Finding the thickness of a film with (10-10) faces that gives NiPd (R-3m) a chosen density of states near the Fermi level

For NiPd (R-3m), which thickness of a film with (10-10) faces gives a density of states near the Fermi level of 1.697 states/eV per atom, within 0.004 states/eV per atom? We answer this with calculations in VASP 6.6.1, using PBE. A run may be requested at 3.9, 4.7, 5.4 and 6.2 Å, but not at any other setting.

Starting at 5.4 Å, we obtain 1.685 states/eV per atom. The result falls short of the target, but it does not tell us which way to go. A second run at 4.7 Å gives 1.696 states/eV per atom. The value lies inside the tolerance, so the search finishes with two runs.